We want to find the biaxial strain in the (001) plane at which VBiTe4 (P2/m) has a density of 7.69 g/cm³, with a tolerance of 0.02 g/cm³. To do this, we run PBEsol calculations in VASP at several settings. The calculations can only be run at the following settings: -3.6, -2.4, -1.2 and 0 %.

We begin at -1.2 % and obtain 7.58 g/cm³. The result so far is too low. Since stretching a crystal usually lowers its density, the next setting should lie on the side that corrects this, so we ran -3.6 %, which gave 7.82 g/cm³. A linear estimate from the last two runs puts the target at roughly -2.3 %. The nearest setting available is -2.4 %, and the run there yields 7.70 g/cm³. That is close enough to the target of 7.69 g/cm³, and no further runs were needed. In total the search took three runs.